### Screening crystals that contain cobalt for a target degree of spin polarisation near the Fermi level

The question was which of these 10 crystals that contain cobalt has a degree of spin polarisation near the Fermi level of 96.05 %, give or take 3.00 %. I ran the candidates one by one with AM05 in VASP. Before these runs, the structures were relaxed with a different method, r2SCAN.

Each candidate's mean atomic mass was already available:

```
candidate	structure	mean atomic mass (u)
CoCu4	R-3m	63
Co3Ni4Cu3	P3m1	60
MnCo5Ni2	I4/mmm	58
BaCo2As2	I4/mmm	81
TiCoF6	Fm-3m	28
BaSrCo2O6	P-6m2	44
MnCo5Pd2	I4/mmm	70
BaSrCo2O6	P4/mmm	44
SrCo2As2	I4/mmm	71
MnCo5Pt2	I4/mmm	92
```

For crystals that contain cobalt, earlier results show a clear trend. A higher mean atomic mass usually means a lower degree of spin polarisation near the Fermi level. So I picked candidates with that in mind.

The first run was for TiCoF6. It gave a degree of spin polarisation near the Fermi level of 100.00 %. The result was above the target. So I went to a higher mean atomic mass and chose BaSrCo2O6 (P-6m2) (44 u). That gave 96.06 %. This one fits, so I stopped here.